## Search over biaxial strain in the (0001) plane for a target density of states near the Fermi level of ZrReTeS3 (P3m1)

The aim was to find the biaxial strain in the (0001) plane at which the density of states near the Fermi level of ZrReTeS3 (P3m1) reached 0.795 states/eV per atom, within 0.010 states/eV per atom. This was answered with PBE+D3(BJ) calculations in GPAW. The set of settings was fixed in advance at -1.2, 0, +1.2 and +2.4 %, so runs could be made at these values only.

The search began at 0 %, which gave 0.883 states/eV per atom. The result exceeded the target, but a single run gave no direction. A second run at +2.4 % gave 0.718 states/eV per atom. The last two runs, joined by a straight line, met the target near +1.3 %. The next run used +1.2 %, as near as was available, and gave 0.795 states/eV per atom. This was within the tolerance, and the search ended after three runs.